**Which of the crystals that contain mercury reaches a given formation energy**

This section searches 9 crystals that contain mercury for a formation energy of −0.3769 eV/atom within 0.0200 eV/atom. Each candidate is calculated in turn with PBE in SIESTA. The mean atomic mass of each candidate is already known and appears in the following table.

<table>
<tr><th>candidate</th><th>mean atomic mass (u)</th></tr>
<tr><td>TiHgSbN (P3m1)</td><td>96.06</td></tr>
<tr><td>ZrHgSbN (P3m1)</td><td>106.90</td></tr>
<tr><td>Mg2TlHgPt2Si2 (P3m1)</td><td>112.49</td></tr>
<tr><td>NaHgP (P6_3mc)</td><td>84.85</td></tr>
<tr><td>HgSe2 (Pa-3)</td><td>119.51</td></tr>
<tr><td>SrHgF3 (R3c)</td><td>69.04</td></tr>
<tr><td>ZnCdHg8S10 (C222)</td><td>105.16</td></tr>
<tr><td>HfHgSbN (P3m1)</td><td>128.71</td></tr>
<tr><td>Hg2AsCl (P3m1)</td><td>127.89</td></tr>
</table>

Among crystals that contain mercury, a higher mean atomic mass mostly goes with a higher formation energy, according to earlier results. The search uses this to pick the next candidate.

We calculate HfHgSbN first and obtain 0.0634 eV/atom.

Since the result is too high, the next candidate has a lower mean atomic mass. We choose HgSe2 (119.51 u) and obtain −0.1681 eV/atom.

Drawing a straight line through the two latest results, we expect the target at a mean atomic mass of about 111.21 u. We take Mg2TlHgPt2Si2, at 112.49 u the closest left, and obtain −0.3789 eV/atom.

This crystal meets the target of −0.3769 eV/atom, and the search stops.